### Screening crystals of space group P3m1 for a set minimum direct gap

Using SCAN in VASP, we calculate the minimum direct gap of 11 crystals of space group P3m1, one at a time, until we find one at 0.524 eV within 0.080 eV. Before these calculations, all structures were relaxed with PBE. Here is the mean atomic mass of each candidate, known before the search begins.

```
candidate	mean atomic mass (u)
Zn2SeS	60
Ga2In3BN6	48
YGaSb2	101
MgZnO2	30
SrTiO3	37
Cd2SeS	84
Zn3CdO4	47
SiGe	50
Zn6TeSe2S3	65
CuAuCl2	83
GaAlN2	31
```

Earlier results show that, for crystals of space group P3m1, the minimum direct gap is mostly smaller where the mean atomic mass is higher. This is the rule we use to pick candidates. Starting with SrTiO3, we find a minimum direct gap of 2.307 eV. We are too high, which points to a crystal with a higher mean atomic mass. With 83 u, CuAuCl2 fits, and it gives 0.353 eV. Too low. The next candidate should have a lower mean atomic mass, so we pick Zn6TeSe2S3, with 65 u, and get 0.533 eV. This crystal matches the target of 0.524 eV, so the search ends after three runs.